### Looking through crystals of three elements for a given effective hole mass

Which of these 11 crystals of three elements has an effective hole mass of 0.375 mₑ, within 0.060 mₑ? We find out by running PBE in VASP 6.6.1 on one candidate at a time. The table below collects the minimum direct gap of each candidate, as earlier calculations give it.

```
candidate         minimum direct gap (eV)
Al4P3N (P-43m)                      0.618
Li8SeS3 (Pm-3m)                     3.089
Zn6Se5S (P3m1)                      1.215
InPO3 (R32)                         1.192
Al2InSb3 (P3m1)                     0.438
Ti5SiN8 (I-4)                       1.275
La4Zr3O12 (R-3)                     3.993
LaTaO4 (P-4m2)                      2.672
BaSi6N8 (Imm2)                      3.642
K5Br4Cl (I4/mmm)                    4.364
Bi3PO7 (P-1)                        2.264
```

For crystals of three elements, earlier results tell us something useful: when the minimum direct gap is larger, the effective hole mass is mostly larger too. So we let the minimum direct gap steer the search.

First up is BaSi6N8. It comes out at 1.751 mₑ.

That is too high, so we pick a crystal with a smaller minimum direct gap: LaTaO4, at 2.672 eV, which gives 8.544 mₑ.

The result for LaTaO4 moves away from the target, against the rule of thumb, so minimum direct gap is not all that matters. We keep searching. Since we're above the target, we try Al2InSb3, with its smaller minimum direct gap of 0.438 eV. It gives 0.088 mₑ.

If we draw a straight line through the last two points, the target sits near a minimum direct gap of 0.514 eV. The closest remaining candidate is Al4P3N, at 0.618 eV, and it gives 0.408 mₑ.

Here we find it: this is the crystal we are after.